Search among crystals of 5 elements for a specified band gap

A band gap of 6.3 eV, within 0.1 eV, was sought among 11 crystals of 5 elements by calculating one candidate at a time with AM05 in Quantum ESPRESSO. Relaxation of the crystal structures had been carried out with PBEsol before these calculations. The mean atomic mass of each candidate is already known and is listed below.

```json
[
  {"candidate": "CaScPbBiO6 (F-43m)", "mean atomic mass (u)": 59.7},
  {"candidate": "YAl2Ga2InN6 (C2)", "mean atomic mass (u)": 40.1},
  {"candidate": "Ba2NiCu2Se2O2 (I4/mmm)", "mean atomic mass (u)": 72.3},
  {"candidate": "CsBe2BO3F2 (R32)", "mean atomic mass (u)": 27.5},
  {"candidate": "BaZrNbPbO6 (F-43m)", "mean atomic mass (u)": 62.5},
  {"candidate": "CaRuPbBiO6 (F-43m)", "mean atomic mass (u)": 65.3},
  {"candidate": "Ba2CoCu2Se2O2 (I4/mmm)", "mean atomic mass (u)": 72.3},
  {"candidate": "LaYTaNbO8 (C2)", "mean atomic mass (u)": 52.5},
  {"candidate": "ZrHfTiSiO8 (I-4)", "mean atomic mass (u)": 39.5},
  {"candidate": "BaSrZrTiO6 (Pmm2)", "mean atomic mass (u)": 46.0},
  {"candidate": "Cs2CdPbBr3Cl3 (R3m)", "mean atomic mass (u)": 93.1}
]
```

The selection was guided by earlier results for crystals of 5 elements, in which a higher mean atomic mass is mostly accompanied by a smaller band gap.

The search was begun with ZrHfTiSiO8, for which 3.2 eV was obtained. This result is too low, so a candidate with a lower mean atomic mass was taken next: CsBe2BO3F2, with a mean atomic mass of 27.5 u. It gave 6.3 eV. This crystal is thus the one that was looked for, and no further candidates were calculated.